Our aim is a band gap of 1.67 eV for Zn6TeSe3S2 (Pm), within 0.05 eV. The setting to vary is the share of Zn replaced by Mg, and each run is a PBEsol calculation in VASP. Runs can be done at 0, 16.7, 50, 83.3 and 100 %, but not at any setting in between or beyond.

The search begins at 0 %, with a result of 0.75 eV. The value from the first run, taken at one end of the settings, is too low. Settings on one side are all that is left to try. Next comes 50 %, giving 1.10 eV.

Still short of the target in the same direction, we continue to 100 %, which gives 1.70 eV. That falls close enough to 1.67 eV, and the search is done. Between the runs, an interpolated estimate for exactly 1.67 eV is about 97.5 %.